# Adjustment of pressure to reach a target band gap in Al3GaO6 (R3)

The question considered here is the pressure at which Al3GaO6 (R3) attains a band gap of 5.102 eV, with a tolerance of 0.030 eV. Calculations with PBEsol, carried out in VASP, are used to answer it. Calculations are available only at 0, 4, 8 and 12 GPa.

At 0 GPa, the starting point, the calculation gives 4.771 eV. A value that is too low at the very edge of the range leaves only one direction open. Accordingly, 4 GPa is tried next, with a result of 4.950 eV.

On a linear estimate from the last two points, the target would be met at about 7.4 GPa. A run at 8 GPa, the nearest setting available, gives 5.119 eV. The result meets the target of 5.102 eV within the tolerance, so the search stops after three runs.

For reference, all runs are collected in the table below in chronological order.

```
pressure (GPa)  band gap (eV)
0                       4.771
4                       4.950
8                       5.119
```